**Searching crystals that contain selenium for a target density of states near the Fermi level**

In this example we had 10 crystals that contain selenium and wanted to find one with a density of states near the Fermi level of 0.52 states/eV per atom, within 0.02 states/eV per atom. We calculated the density of states near the Fermi level with LDA in FLEUR, one candidate at a time. All structures had been relaxed with PBEsol before we ran the calculations described here. For every candidate, the mean atomic mass was known in advance. It is given in the table below.

\begin{tabular}{lrr}
\hline
candidate & structure & mean atomic mass (u) \\
\hline
CoPdSeO & R3m & 65.08 \\
CoSe2 & Pnnm & 72.29 \\
ZnSe & rock salt & 72.18 \\
CdHgTeSe & R3m & 129.89 \\
VAgSeO & Pmm2 & 63.45 \\
HgSnTeSe & Pmm2 & 131.47 \\
InSe & wurtzite & 96.90 \\
GeBi2Te2Se2 & R-3m & 129.10 \\
CrSe & NiAs type & 65.48 \\
MnHgSeS & R3m & 91.64 \\
\hline
\end{tabular}

Among crystals that contain selenium, a higher mean atomic mass had mostly gone together with a lower density of states near the Fermi level in earlier results. This pattern helped us decide which candidate to try.

1. As the first candidate we took CoPdSeO. The result was 0.70 states/eV per atom.
2. This was too high, so next we chose a crystal with a higher mean atomic mass: MnHgSeS, whose mean atomic mass is 91.64 u. It gave 0.53 states/eV per atom.

Its result fell within the tolerance of the target, and we ended the search after two runs.